You want to know which of 10 crystals of space group R3m that contain chlorine comes to an effective hole mass of 1.3 mₑ, give or take 0.1 mₑ. I work through them one at a time with PBE in VASP 6.6.1. The table below lists the minimum direct gap of each candidate from earlier calculations.

```
candidate   minimum direct gap (eV)
CuAgCl2                        0.32
CsLiBrCl                       4.21
Sr2IBrCl2                      4.24
GaCuPCl                        1.32
AlAuAsCl                       0.90
Cs2HfI3Cl3                     2.68
KClO3                          5.25
LaCuAsCl                       1.89
CsGeCl3                        2.08
LaCuPCl                        1.99
```

The choice follows a trend from earlier results for crystals of space group R3m that contain chlorine: a larger minimum direct gap mostly comes with a larger effective hole mass.

Sr2IBrCl2 goes first, at 1.6 mₑ. Since the result lies above the target, I pick CsLiBrCl, whose minimum direct gap is smaller at 4.21 eV. It gives 1.5 mₑ. Too high, so I move to a smaller minimum direct gap. Cs2HfI3Cl3 has 2.68 eV and comes out at 0.9 mₑ. I have no untried candidate left in the range that matters. The data and the search rule put the minimum direct gap of the wanted crystal between 2.68 eV and 4.21 eV, yet every remaining crystal lies outside that window. CsLiBrCl comes closest with 1.5 mₑ.